### Searching among crystals of two elements for a target minimum direct gap

The task is to find, among 11 crystals of two elements, one whose minimum direct gap is 4.389 eV to within 0.200 eV. Each candidate is calculated in turn with WC in GPAW 26.7.0. The structures used here had already been relaxed with another method, PBE.

Here are the candidates together with their known mean atomic mass.

```
candidate    structure  mean atomic mass (u)
WO3             P6/mmm                  58.0
Al2O3             C2/m                  20.4
Si3N4           P6_3/m                  20.0
BiF3              Pnma                  66.5
Ag2O3             Fdd2                  52.7
CoSb3             Im-3                 106.1
Al2Se3              Cc                  58.2
SnO2            P3_221                  50.2
CdSe       zinc blende                  95.7
SnS2             Fd-3m                  60.9
ZnS             P6_3mc                  48.7
```

Earlier results for crystals of two elements suggest a trend: a higher mean atomic mass usually comes with a smaller minimum direct gap. The choice of candidates follows this trend.

1. For CoSb3, our first candidate, the calculation gives 0.159 eV.
2. Since we are below the target, we move to a lower mean atomic mass. The candidate is ZnS (48.7 u), and it gives 1.867 eV.
3. To bring the result up, we pick a crystal with a lower mean atomic mass, namely Si3N4 at 20.0 u. The calculation gives 4.332 eV.

This crystal meets the target of 4.389 eV within the tolerance, so it is the one we were looking for. The search took three runs.